## Selecting from crystals of two elements for a required band gap

The aim is to find which of 8 crystals of two elements has a band gap of 5.7 eV to within 0.2 eV. Candidates are taken one at a time and calculated with AM05 in ABINIT. We took the structures as relaxed with LDA and did not relax them again. For every candidate we already know the mean atomic mass, as listed below.

| candidate | structure | mean atomic mass (u) |
|---|---|---|
| Al2O3 | C2/m | 20 |
| SiGe | R-3m | 50 |
| Ta2O5 | Pmm2 | 63 |
| SiGe | wurtzite | 50 |
| SiGe | zinc blende | 50 |
| GeO2 | P3_121 | 35 |
| SiGe | NiAs type | 50 |
| SiO2 | P4_32_12 | 20 |

In crystals of two elements, as earlier results show, the band gap mostly decreases as the mean atomic mass becomes higher. This served as our guide in the search.

We start with SiGe (wurtzite), which gives 0.4 eV.

Too low, so we move to a lower mean atomic mass. The candidate SiO2 has 20 u and gives 5.8 eV.

This is the crystal we were looking for, so the search ends here.